### Selection of a crystal with a chosen ionisation energy from films with (100) faces

This search runs through 12 films with (100) faces to find an ionisation energy of 4.82 eV, allowing 0.10 eV. Calculations with PBEsol in Quantum ESPRESSO 7.5 are done for one crystal at a time. For each candidate, the mean nearest-neighbour distance is already available from previous calculations.

```
candidate      crystal structure    film  mean nearest-neighbour distance (Å)
AlInO3(100)                 C2/m   6.3 Å                               1.8547
GeO2(100)               P4_12_12   7.5 Å                               1.7496
MgTa2O6(100)            P4_2/mnm   4.7 Å                               1.8743
Ga2InN3(100)              Cmc2_1  14.9 Å                               1.9507
AlIn2As3(100)              I-4m2   8.4 Å                               2.5379
Pb2SeS(100)               P4/nmm   4.3 Å                               2.7536
ZrO2(100)                   C2/m  12.6 Å                               1.9958
LaYV2O8(100)               I-4m2   7.3 Å                               1.8035
IrSbTe(100)               Pca2_1   6.4 Å                               2.5838
BaCO3(100)                  C2/m   6.7 Å                               1.5531
Pb2TeSe(100)                C2/m  14.5 Å                               2.9766
YSc2InN4(100)              I-4m2   6.9 Å                               2.2151
```

Among films with (100) faces, a larger mean nearest-neighbour distance has mostly gone with a lower ionisation energy in earlier results. The choice of candidates follows this.

The first candidate is LaYV2O8(100). Its ionisation energy comes out as 7.18 eV. A value above the target calls for a larger mean nearest-neighbour distance. The choice is AlIn2As3(100), whose mean nearest-neighbour distance is 2.5379 Å, and its result is 5.01 eV. A straight line through the last two results puts the target at a mean nearest-neighbour distance of about 2.6022 Å. Of the remaining candidates, IrSbTe(100) is nearest, with 2.5838 Å. It gives 4.88 eV. This crystal is the one sought, and the search ends.